Which strain along [010] under uniaxial stress puts the volume per atom of Bi4Sb2Te9 (C2/m) at 32.391 Å³, allowing 0.030 Å³ either way? Runs with PBE+D3(BJ) in VASP provide the answer. Runs were possible at a fixed set of values, namely -4.5, -3, -1.5 and 0 %.

The search begins at 0 %, which gives 32.944 Å³.

The value stands too high at this point. Because stretching a crystal usually gives it more volume, the right move is clear. The search goes to -1.5 %. There it finds 32.771 Å³.

The last two runs define a straight line. It hits the target at roughly -4.8 %. At -4.5 %, the nearest setting, the value is 32.391 Å³.

This meets the target closely enough, and the search ends.